The aim here is to find the biaxial strain in the (001) plane at which the volume per atom of NiCu5 (C2/m) comes to 11.53 Å³, within 0.02 Å³. Each step is an EAM calculation run in LAMMPS 22 Jul 2025. Since calculations could be done at -2.25, -1.5, -0.75 and 0 % only, the question must be answered among these values.

We begin at 0 % and obtain 11.76 Å³. At present the result is too high. We know that stretching a crystal usually gives it more volume, and this points towards -1.5 %. That setting gives 11.52 Å³. This is within the tolerance, so the search ends here.